Out of 14 sheets that contain sulfur, the search looks for one with an electron affinity of 3.7 eV ± 0.1 eV. Each candidate is calculated in turn with LDA in GPAW 26.7.0. Structural relaxation was carried out separately, with PBEsol, before the properties were computed. The band gap of each candidate is known from earlier calculations and is listed below.

\begin{tabular}{lr}
\hline
candidate & band gap (eV) \\
\hline
InS & 1.91 \\
RhSbS4 & 0.18 \\
As4SeS5 & 1.91 \\
WS2 & 1.93 \\
SiSnSe2S2 & 0.48 \\
BiSb3S6 & 0.62 \\
ZrHfSn2S8 & 0.17 \\
As2Se2S & 1.61 \\
Zr2SeS3 & 0.63 \\
BiSb3Te4SeS & 0.62 \\
Pb3SO6 & 2.63 \\
MoS2 & 1.81 \\
Sr3SO6 & 2.53 \\
Hf2SeS3 & 0.68 \\
\hline
\end{tabular}

Earlier results for sheets that contain sulfur show that those with a larger band gap mostly have a smaller electron affinity. This guides the choice of the next candidate.

For Pb3SO6, the first crystal calculated, the electron affinity is 3.5 eV. This result is too low. A crystal with a smaller band gap is therefore next. This is Sr3SO6, with a band gap of 2.53 eV. It gives 2.0 eV. The result for Sr3SO6 moved away from the target, contrary to the rule of thumb. The band gap therefore does not determine the outcome alone. Since the result is below target, As2Se2S is chosen for its smaller band gap of 1.61 eV. It gives 3.7 eV. With this result the target of 3.7 eV is met within the tolerance, and this crystal is therefore the answer.